Here we search among 14 crystals that contain antimony for a volume per atom of 22.88 Å³. A result within 0.70 Å³ counts as a match. We calculate the candidates one after another with PBEsol+D3 in GPAW. We already know the mean atomic mass of every candidate. It is shown in the table below.

| candidate | mean atomic mass (u) |
|---|---|
| Al3SbAs2 (P3m1) | 58.8 |
| Ga4SbN3 (P-43m) | 55.3 |
| AlSb (NiAs type) | 74.4 |
| AlGaInSb3 (P3m1) | 96.1 |
| InSb (wurtzite) | 118.3 |
| Ga3SbAs2 (I-4m2) | 80.1 |
| CuSbBr4 (P2/m) | 84.2 |
| Sb2Te3 (R-3m) | 125.3 |
| CuSbI4 (P2/m) | 115.5 |
| GaAlSb2 (P-4m2) | 85.1 |
| CuSbCl4 (P2/m) | 54.5 |
| AlB3Sb4 (Amm2) | 68.3 |
| Ga4SbP3 (P-43m) | 61.7 |
| AlB2SbP2 (P3m1) | 38.7 |

Let us use what is already known about crystals that contain antimony. For these crystals, earlier results show that a higher mean atomic mass mostly comes with a larger volume per atom, and this helps us decide which candidate to try.

The first candidate is Ga3SbAs2. Its volume per atom comes out as 24.39 Å³.

To bring the value down, a crystal with a lower mean atomic mass is needed. AlSb, with a mean atomic mass of 74.4 u, gives 22.61 Å³.

We can stop here: this crystal meets the target of 22.88 Å³.